For CdHgS2 (P-4m2), I determine with PBEsol calculations in GPAW the biaxial strain in the (001) plane at which the maximum zone-centre phonon frequency without LO shift comes to 285.8 cm⁻¹ within 0.5 cm⁻¹. The settings available to me were -2.25, -1.5, -0.75 and 0 %, and I have no results in between.

A first calculation at 0 % results in 279.7 cm⁻¹. I began at an extreme of the setting range and obtained a value below the target. That left settings on one side only, and I continued with −1.5 %, which yielded 286.1 cm⁻¹. The result agrees with 285.8 cm⁻¹ within the tolerance, which concluded the search. In total I made two runs.